Screening sulfur-doped crystals that contain selenium for a required gap between filled and empty levels

We look among 8 sulfur-doped crystals that contain selenium for one with a gap between filled and empty levels of 1.12 eV, to within 0.03 eV. Each candidate is calculated separately with r2SCAN+D3(BJ) in VASP.

Earlier calculations give the following values of distance to the site's neighbours for the candidates:

| candidate | crystal structure | defect | mean distance to neighbours (Å) |
|---|---|---|---|
| W3MoSe8 | P-6m2 | S-doped, cell of 36 atoms | 2.4070 |
| Se | P3_121 | S-doped, cell of 27 atoms | 2.2351 |
| MoSe2 | R3m | S-doped, cell of 36 atoms | 2.4033 |
| ZrHf3Se8 | P2/m | S-doped, cell of 24 atoms | 2.5370 |
| BiSb3Te3Se3 | R3m | S-doped, cell of 30 atoms | 2.6733 |
| SiSe2 | Ibam | S-doped, cell of 36 atoms | 2.1395 |
| Ga2TeSe | P6_3mc | S-doped, cell of 32 atoms | 2.4095 |
| Sb4Te5Se | R3m | S-doped, cell of 40 atoms | 2.7047 |

Among sulfur-doped crystals that contain selenium, a larger distance to the site's neighbours has mostly gone with a smaller gap between filled and empty levels in earlier results, and this guides which candidate to try next. The calculation for S-doped W3MoSe8, our first candidate, returns 1.06 eV. Too low. We move to a crystal with a smaller distance to the site's neighbours, namely S-doped MoSe2 (2.4033 Å), which gives 0.98 eV. The rule of thumb failed for S-doped MoSe2, whose result moved away from the target. Distance to the site's neighbours is only part of the picture, and the search goes on. Since the value is too low, the next choice is S-doped Se, whose distance to the site's neighbours of 2.2351 Å is smaller. It yields 1.11 eV. This crystal falls within the tolerance of the target, so the search ends with it.